Calculations with LDA in CP2K are used to determine the share of Se replaced by S at which the lattice parameter a of HgSe (wurtzite) comes to 4.172 Å, within a tolerance of 0.009 Å. Runs can be made at 0, 25, 50, 75 and 100 %, but not at values in between or beyond these.

The first run, at 25 %, gives 4.256 Å. Because the value exceeds the target and one point alone does not reveal the trend, we add a run at 0 %, which yields 4.302 Å. The linear estimate based on the two most recent runs is about 71 %. Since 75 % is the nearest setting available, we calculate there and find 4.168 Å. Since this is within the tolerance, no further runs are needed, and the search ends after three runs.